Goal: find which of 10 crystals of 5 elements has a Debye temperature of 591.7 K, within 8.0 K. Candidates are calculated one at a time with PET-OMAD-S in UPET. For guidance, the table gives the mean atomic mass of every candidate, already known.

| candidate | structure | mean atomic mass (u) |
|---|---|---|
| ZnHgSnSe2S2 | C2 | 87 |
| AlGa2In3AsP5 | P1 | 62 |
| ZrHfSi2SeS | Imm2 | 73 |
| Ga3In3SbAs2P3 | Cm | 77 |
| Zn5CdTe2Se3S | Cm | 80 |
| Al3Ga3SbAs3P2 | Cm | 58 |
| BaSrNbAlO6 | F-43m | 44 |
| Al2GaIn2SbAs4 | Cm | 77 |
| Al4GaIn5Sb8As2 | C2 | 94 |
| Al3Ga6InSb2P12 | C2 | 51 |

Earlier results for crystals of 5 elements show that those with a higher mean atomic mass mostly have a lower Debye temperature. This guides the choice. ZrHfSi2SeS comes first and gives 425.4 K. Since the value is too low, we pick Al3Ga6InSb2P12, whose mean atomic mass is lower at 51 u. The result is 315.7 K. Al3Ga6InSb2P12 goes against the expected trend and lands further from the target, so more than mean atomic mass matters here. The search continues. Since the value is too low, we pick BaSrNbAlO6, whose mean atomic mass is lower at 44 u. The result is 592.2 K. This crystal is therefore the one looked for. Search complete after three runs.